This section finds the pressure at which HfCo5NiGe6 (Cmm2) has a density of 9.743 g/cm³, within 0.030 g/cm³. The runs use MACE-MPA-0 in MACE. Values can be obtained at 0, 5, 10 and 15 GPa, but not in between.

The first setting is 0 GPa. It gives 9.246 g/cm³. The next run uses 5 GPa and gives 9.498 g/cm³. This choice follows from the last result, which was too low, and from the fact that pressure raises the density. By a linear estimate from the last two runs, the target lies at about 9.9 GPa. The next run is at 10 GPa, the closest setting. It gives 9.726 g/cm³. This lies close enough to the target of 9.743 g/cm³. The search stops after three runs.

The table that follows summarises the runs. Their order is the order of calculation.

| pressure (GPa) | density (g/cm³) |
|---|---|
| 0 | 9.246 |
| 5 | 9.498 |
| 10 | 9.726 |